To find the share of K replaced by Na at which K3Au3Sb2 (R-3m) has a formation energy of -0.438 eV/atom, within 0.005 eV/atom, a series of PBE calculations was run in SIESTA 5.4.2. Only the settings 0, 33.3, 66.7 and 100 % were available for the runs.

A first calculation at 100 % returns -0.330 eV/atom. The opening run sat at one end of the available settings, and the value it produced was too high. The remaining candidates all lie on one side, so 33.3 % comes next. Its result is -0.352 eV/atom.

The direction was correct, but the step fell short. Continuing to 0 % gives -0.438 eV/atom. Since this falls within the tolerance, the search is finished.